The task is to find, among 13 crystals of space group P2_1/c, a crystal with a Debye temperature of 646.62 K within 20.00 K. We use PET-OMat-S in UPET 0.3.1 and treat the candidates one by one. Earlier calculations give the mean nearest-neighbour distance of each candidate, as the following table lists.

```
candidate	mean nearest-neighbour distance (Å)
Al2AuPt	2.545
TiNbS4	2.407
TaIrO4	2.000
TiO2	1.914
K2SnI6	3.074
Mn2AsP	2.306
Pd2SiGe	2.482
TaFeO4	1.995
MnRhS4	2.263
SrGa2As2	2.643
HfVO4	1.970
ZrO2	2.098
NiPtAs4	2.430
```

The choice of the next candidate follows a trend seen in earlier results for crystals of space group P2_1/c: a larger mean nearest-neighbour distance mostly comes with a lower Debye temperature.

A first calculation, for Mn2AsP, returns 521.82 K. This result is too low, so we turn to a crystal with a smaller mean nearest-neighbour distance: ZrO2, whose mean nearest-neighbour distance is 2.098 Å. It gives 551.72 K. Too low a value calls for a smaller mean nearest-neighbour distance. With 1.970 Å, HfVO4 fits, and its calculation yields 553.76 K. We are below the target and move to TiO2, whose mean nearest-neighbour distance of 1.914 Å is smaller. This gives 654.19 K. With this crystal the search reaches its goal. It takes four runs in all.